# The biaxial strain in the (001) plane that brings AlNiCuMo (Pmmm) to the wanted strain normal to the plane

You want to know what biaxial strain in the (001) plane brings the strain normal to the plane of AlNiCuMo (Pmmm) to 1.05 %, give or take 0.10 %. I find out with PET-OMAD-S in UPET. I can run the calculations at -1, -0.5, +0.5 and +1 % and at no other settings.

I start at −0.5 % and get 0.58 %.

At this point the result is too low, and a crystal that is stretched in a plane usually gets thinner across it. That points to −1 %, and the run there gives 0.99 %. It falls within the tolerance, which ends the search after two runs.